The biaxial strain in the (100) plane needed for a given volume per atom of Ba4ZrTiSn2O12 (I4/mmm)

The question here is at which biaxial strain in the (100) plane the volume per atom of Ba4ZrTiSn2O12 (I4/mmm) reaches 13.871 Å³, within 0.030 Å³. Calculations with PBEsol in VASP answer it. Keep in mind that we can only run the calculations at -1, 0, +1 and +2 %, so the answer has to be one of those settings.

A first run at +2 % gives 14.257 Å³. The current result is too high, and stretching a crystal usually gives it more volume. Putting those two together, the next setting to try was 0 %. It gave 13.873 Å³. This result is within the tolerance, which ends the search.